Calculations with CHGNet 0.3.0+D3(BJ) in the chgnet package serve to locate the biaxial strain in the (0001) plane at which KMgNiIO6 (P312) reaches a mean nearest-neighbour distance of 2.038 Å, within 0.001 Å. The available settings were limited to 0, +1.2, +2.4 and +3.6 %.

At +2.4 %, the first run yields 2.055 Å.

So far the result is too high, and because stretching a crystal usually moves its atoms apart, the search moves to 0 %. There the calculation gives 2.038 Å.

That result lies close enough to 2.038 Å, so no further run is needed.